To find which of 12 crystals that contain nitrogen reaches a maximum atomic spin moment of 3.979 μB (within 0.100 μB), I calculated candidates one after the other using RPBE in SIESTA. Relaxation of the structures was done earlier, with PBE. Earlier calculations already give the density of states near the Fermi level of every candidate, listed below.

```
candidate,structure,DOS within 0.2 eV of the Fermi level (states/eV per atom)
FeMo3N4,P2/m,0.6
VCo3N,Pm-3m,1.0
Cr6CoRuN2,P4/mmm,1.3
Mn2In2N3Cl3,P-6m2,0.2
Nb3V2N5,C2/m,0.6
Hf2CrN3,P-3m1,0.3
MnFe7N2,P4/mmm,0.8
ZrTi3CrN5,I4mm,0.4
La2Mn2N3Cl3,P-6m2,0.2
Sc2Mn2N3Cl3,P-6m2,0.2
VMoN2,P4/mmm,0.8
Nb3Cr2N5,C2/m,0.5
```

Earlier results for crystals that contain nitrogen show that those with a higher density of states near the Fermi level mostly have a smaller maximum atomic spin moment, so I used that to guide the choice. Starting with VCo3N, I got a maximum atomic spin moment of 1.395 μB. With the result too low, Hf2CrN3 came next because of its lower density of states near the Fermi level (0.3 states/eV per atom). It gave 2.130 μB. That is too low, so the next candidate needed a lower density of states near the Fermi level: Mn2In2N3Cl3, with 0.2 states/eV per atom. It gave 4.042 μB. That puts it within the tolerance, so I stopped the search with this crystal.